Our question concerns Mg2Si (antifluorite): which share of Mg replaced by Cd yields an extinction coefficient at 589 nm of 3.4 within 0.2? We proceed by running SCAN calculations in VASP. Since calculations could be done at 0, 12.5, 62.5 and 100 % only, the question must be answered among these values.

At 0 %, the starting point, the result is 0.0.

Too low at the outermost setting: the remaining candidates all lie on one side. Moving to 12.5 %, we obtain 0.4.

The last step went the right way but not far enough, so we move on to 62.5 %. It gives 2.4.

Fitting a straight line to the last two runs puts the target at about 88 %. We take 100 %, as close as we can get, and find 3.3.

We have thus reached 3.4 within the tolerance, and the search finishes here.